Using PBEsol in the unnamed code, we calculate the volume per atom of 9 crystals of three elements in sequence until one reaches 10.564 Å³ within 0.400 Å³. The following table gives the known mean atomic mass of every candidate.

```
candidate     structure  mean atomic mass (u)
YAl2Si2           P-3m1                    40
LaGaAu         P6_3/mmc                   135
NiMoSi     half-Heusler                    61
SrHfO3              R-3                    63
Al3NiRu2           Cmmm                    57
TaNbSi2           P-6m2                    83
InAuSe2            R-3m                   117
Zr3TiO8            Pmmm                    37
Pd4SiGe           P-6m2                    88
```

Prior data on crystals of three elements link a higher mean atomic mass with a larger volume per atom in most cases. This relation directs the search.

We start with YAl2Si2, which gives 19.618 Å³. The value is too high. Next comes Zr3TiO8, with a lower mean atomic mass of 37 u, giving 10.404 Å³. The search concludes with this crystal, which matches the target.